Density of VPt (Pmma) as a function of strain along [001] under uniaxial stress

A series of r2SCAN calculations with the unnamed plane-wave code was used to identify the strain along [001] under uniaxial stress at which the density of VPt (Pmma) comes to 14.243 g/cm³, within 0.020 g/cm³. Calculations are available only at the following settings: 0, +1.5, +3 and +4.5 %.

The first setting, +1.5 %, gives a value of 14.467 g/cm³. It is known that stretching a crystal usually lowers its density. As the value so far was too high, the search moved to +3 %, where the result was 14.360 g/cm³. Drawing a straight line through the two most recent runs gives an estimate of about +4.6 %. The nearest setting available is +4.5 %, which yields 14.254 g/cm³. With the target of 14.243 g/cm³ reproduced within the tolerance, the search is complete.

The complete set of runs is given in the following table, ordered as they were performed.

```
strain (%)  density (g/cm³)
1.5                  14.467
3                    14.360
4.5                  14.254
```